**Finding the share of Sn replaced by Pb that gives Si4Ge3Sn4C5 (Pm) a chosen Debye temperature**

We want to find the share of Sn replaced by Pb at which the Debye temperature of Si4Ge3Sn4C5 (Pm) comes to 279.17 K, to within 4.00 K, and use MACE-MPA-0 calculations in MACE 0.3.16 for this purpose. Runs exist for 25, 50, 75 and 100 % and for no other settings, so the question has to be answered on this grid.

We start at 75 % and obtain 259.62 K.

We are below the target, and with only one run the way forward is not clear. At 100 % the value is 234.86 K.

A linear estimate based on the last two runs places the target at roughly 55 %. At 50 %, the closest setting we can use, the result is 280.09 K.

This agrees with the target within the tolerance, which concludes the search.